How the strain along [110] under uniaxial stress is chosen to give Ni3Si (Cu3Au type) a wanted density

For Ni3Si (Cu3Au type), a density of 7.961 g/cm³ is wanted, with a tolerance of 0.004 g/cm³. The strain along [110] under uniaxial stress is changed from run to run, and the density is calculated each time with PBE in VASP. It should be kept in mind that runs are possible at -2.4, -1.6, -0.8 and 0 % and at no other settings.

First, the calculation is run at 0 %, giving 7.872 g/cm³. The result obtained so far is too low. This can be corrected by using the fact that stretching a crystal usually lowers its density. On that basis −1.6 % is chosen, giving 7.930 g/cm³.

From the last two runs, a straight line gives about −2.46 % for the target. The closest available setting, −2.4 %, is chosen, and 7.960 g/cm³ is found. The required accuracy has been reached, and the search is finished with three runs.